Calculations with VASP 6.6.1 at the PBEsol level are employed to determine the pressure at which the c-axis product of resistivity and mean free path of Ti (hcp) equals 9.51 ×10⁻¹⁶ Ω m² within 0.02 ×10⁻¹⁶ Ω m². Only the settings 0, 1.5, 3 and 4.5 GPa are accessible to the calculations, which restricts the comparison to these points.

The search begins at 3 GPa, where the result is 9.44 ×10⁻¹⁶ Ω m².

The first value undershoots, and to learn which way to proceed a run at 4.5 GPa is added, which gives 9.35 ×10⁻¹⁶ Ω m².

Drawing a straight line through the last two points suggests roughly 1.8 GPa, so the run is made at the nearest setting, 1.5 GPa, which yields 9.52 ×10⁻¹⁶ Ω m².

The result is therefore close enough to the target, and the search concluded after three runs.